Using PBE0@PBE in GPAW 26.7.0, we searched for the biaxial strain in the (0001) plane that brings the band gap of Mg4SiGe (R-3m) to 1.13 eV, with a tolerance of 0.01 eV. The geometries entering these calculations come from an earlier relaxation with PBE. The calculations could only be carried out at -0.8, 0, +0.8 and +1.6 %, so the answer has to be read from these settings.

We began at 0 % and obtained 1.18 eV. Since the value was above the target and one run alone gave no indication of direction, we tried −0.8 % next and obtained 1.20 eV. Drawing a straight line through the two most recent results puts the target near +2.00 %. We therefore chose +1.6 %, which is as close as the settings allow, and found 1.08 eV. Following a straight line through the previous two results, we expected to meet the target at about +0.60 %. The closest available setting, +0.8 %, gave 1.14 eV. That is close enough to the target of 1.13 eV, and no further runs were needed.

The table below lists all runs described so far, in the order in which they were made.

| strain (%) | band gap (eV) |
|---|---|
| 0 | 1.18 |
| −0.8 | 1.20 |
| 1.6 | 1.08 |
| 0.8 | 1.14 |